At what biaxial strain in the (010) plane does the density of TaVSb2O10 (Amm2) reach 4.554 g/cm³, to within 0.009 g/cm³? This is answered with a series of PBEsol calculations in VASP. No intermediate settings are available, as runs are limited to 0, +0.75, +1.5 and +2.25 %.

At 0 %, the initial run yields 4.739 g/cm³. At this point the result is too high. It is known that stretching a crystal usually lowers its density, so the search moves to +0.75 %, obtaining 4.677 g/cm³. A linear estimate from the last two results puts the target at roughly +2.24 %, so the next run is at +2.25 %. It gives 4.556 g/cm³. This meets the target of 4.554 g/cm³ within the tolerance, which concludes the search.